**Searching crystals of two elements for a target density**

Which of 14 crystals of two elements has a density of 8.4 g/cm³, within 0.5 g/cm³? The density is determined for one candidate at a time with VASP 6.6.1 using AM05.

Listed below is the known mean atomic mass of each candidate crystal.

```
candidate           mean atomic mass (u)
TaN (rock salt)                    97.48
GaF (zinc blende)                  44.36
AlRu (CsCl type)                   64.03
BaO2 (I4/mmm)                      56.44
ZnCu (P4/mmm)                      64.46
Mg3Sb2 (P-3m1)                     63.29
Cu3Au (Cu3Au type)                 96.90
IrW (Pmma)                        188.03
BN (zinc blende)                   12.41
ZrS (rock salt)                    61.64
ScGe (Cmcm)                        58.79
SiC (rock salt)                    20.05
PtRh (rock salt)                  149.00
TiSi2 (Fddd)                       34.68
```

Among crystals of two elements, earlier results indicate that a higher mean atomic mass mostly goes together with a higher density, which served as a guide in selecting the next candidate. The first calculation, for BN, returns 3.5 g/cm³. Because the last value is too low, BaO2 is chosen next for its higher mean atomic mass of 56.44 u, yielding 5.6 g/cm³. A straight line through the last two points indicates a mean atomic mass of about 115.15 u, and TaN, whose mean atomic mass of 97.48 u is the nearest among the rest, returns 15.5 g/cm³. On a linear estimate from the two latest results, the target corresponds to a mean atomic mass of roughly 68.05 u, so ZnCu (64.46 u), the closest of those left, is calculated next and yields 8.7 g/cm³. This value matches the target of 8.4 g/cm³ within the tolerance, so this crystal is the one sought.